### How the share of Na replaced by K sets the volume per atom of NaF (rock salt)

The question here is at which share of Na replaced by K the volume per atom of NaF (rock salt) comes to 12.3 Å³, to within 0.3 Å³. Calculations with PBEsol in VASP are used to find it. Keep in mind that runs are possible at 0, 25, 50, 75 and 100 % and at no other settings.

We begin at 100 %, which gives 18.7 Å³.

Too high at the first, end-of-range setting. That leaves settings on one side only. The next, 75 %, gives 17.5 Å³.

The direction was right, but the target is not yet reached. Going on to 25 %, we obtain 14.5 Å³.

We moved in the right direction but did not go far enough. The next run is at 0 %, further on, and gives 12.4 Å³.

This value is close enough to the target, so the search is finished.